Problem: which of 11 crystals of space group P31m has a shear modulus of 14 GPa, within 3 GPa? We calculate the shear modulus one candidate at a time, with PET-OMat-S in UPET 0.3.1. For each candidate, the volume per atom is known from earlier work. We list them here.

```
candidate      volume per atom (Å³)
Ga6AsN5                      13.332
Cd6Te2SeS3                   29.985
TaSi5C6                      11.083
In6AsN5                      17.841
In5BN6                       13.849
TaNb2Cr3N6                   12.023
Zn3Hg3TeSe3S2                26.735
Al5GaP2N4                    13.734
GaIn5P6                      25.420
Al6AsN5                      12.176
NiCu3Pt2Ir3                  13.660
```

For crystals of space group P31m, earlier results link the volume per atom to the shear modulus. A larger volume per atom mostly comes with a lower shear modulus. The search follows this trend.

The first candidate is Al5GaP2N4. Its shear modulus comes out as 76 GPa.

The last result lies above the target. We pick GaIn5P6, since its volume per atom of 25.420 Å³ is larger. Its result is 34 GPa.

That value is too high. A larger volume per atom should help, so we try Cd6Te2SeS3 (29.985 Å³). The result is 14 GPa.

The value matches the target within the tolerance. This crystal is the one sought, found after three runs.